The aim is to find the strain along [001] under uniaxial stress that brings the volume per atom of InP (zinc blende) to 26.273 Å³, within 0.009 Å³. We answer this with PET-OMat-S in UPET. The available settings are limited to -2.25, -1.5, -0.75 and 0 %.

The first run, at 0 %, gives 26.451 Å³. The current value is too high. Since stretching a crystal usually gives it more volume, the next run uses -0.75 % and gives 26.396 Å³. A linear estimate from the last two runs places the target near -2.43 %. We run the closest available setting, -2.25 %, and obtain 26.272 Å³. At -2.25 %, the value of 26.272 Å³ lies within the tolerance, so the search stops here after three runs.

All runs from the procedure above appear in the following table in the order we carried them out.

```
strain (%)  volume per atom (Å³)
0                         26.451
-0.75                     26.396
-2.25                     26.272
```